**LaSc2S4I (P4/mmm): setting the volume per atom by changing the strain along [100] under uniaxial stress**

At which strain along [100] under uniaxial stress does the volume per atom of LaSc2S4I (P4/mmm) reach 29.84 Å³, within 0.01 Å³? Calculations with PET-OMAD-S in UPET 0.3.1 answer this. Only the values -3, -2, -1 and 0 % can be sampled in the calculations.

A first run at 0 % yields 29.95 Å³.

The value so far is too high. We know that stretching a crystal usually gives it more volume. The next run therefore used -2 %. It gave 29.84 Å³. This value is close enough to the target. The search is complete after two runs.